### Which biaxial strain in the (001) plane gives Ba2CaTi3O9 (Amm2) the wanted volume per atom

We searched for the biaxial strain in the (001) plane that gave Ba2CaTi3O9 (Amm2) a volume per atom of 13.07 Å³, within 0.03 Å³. The calculations used PBE in Quantum ESPRESSO. The available settings were -1.5, -0.75, 0, +0.75 and +1.5 %. No others could be used.

A first run at 0 % came out at 12.93 Å³. Stretching a crystal usually gives it more volume. The value so far was too low, so this fixed the side to search. We ran +1.5 % and obtained 13.20 Å³. We drew a straight line through the last two results. It hit the target near +0.78 %. We ran the closest setting, +0.75 %, and got 13.07 Å³. That met the tolerance. The search was over after three runs.